In2AsP (P-4m2) and share of In replaced by Pb: a step-by-step search for a wanted lattice parameter a

This search asks which share of In replaced by Pb gives In2AsP (P-4m2) a lattice parameter a of 4.3770 Å, with a tolerance of 0.0040 Å. The answer comes from a series of calculations with MACE-MPA-0 in MACE 0.3.16. Only 0, 6.25, 12.5 and 25 % are available as settings for the runs, and any answer must be chosen from among them.

To get started, we calculate at 12.5 % and obtain 4.3351 Å. The value is below the target. Since one run does not show the direction, we try 0 % next and get 4.3003 Å. If we draw a straight line through the two most recent results, it meets the target near 27.6 %. We therefore run at 25 %, the closest available setting, and get 4.3774 Å. This is close enough to 4.3770 Å to count as a match, so no further runs are needed. In total we made three runs.